The aim is to find, among 11 crystals of space group P-3m1, one with an elastic constant C11 of 140.13 GPa ± 4.00 GPa. Candidates are calculated one by one with PET-OMat-S+D3(BJ) in UPET.

The mean nearest-neighbour distance of each candidate is known from earlier calculations:

```
candidate  mean nearest-neighbour distance (Å)
In2S3                                    2.581
HfTiS4                                   2.479
Al2S3                                    2.356
Ga2S3                                    2.406
Mg3Bi2                                   2.953
Mg3As2                                   2.649
Sb2S3                                    2.703
Bi3Te2S                                  2.985
HfSnS4                                   2.558
MoSeS                                    2.442
Bi3TeSe2                                 2.971
```

For crystals of space group P-3m1, a larger mean nearest-neighbour distance mostly goes with a lower elastic constant C11. The choice of candidate follows this.

1. First candidate: MoSeS. Result: 189.27 GPa.
2. Too high. Next is Mg3As2, whose mean nearest-neighbour distance is larger at 2.649 Å. The result is 104.14 GPa.
3. From a straight line through the last two points, the target lies near a mean nearest-neighbour distance of 2.561 Å. We take HfSnS4, at 2.558 Å, and get 142.01 GPa.

That is within the tolerance, so this crystal is the one sought. The search took three runs.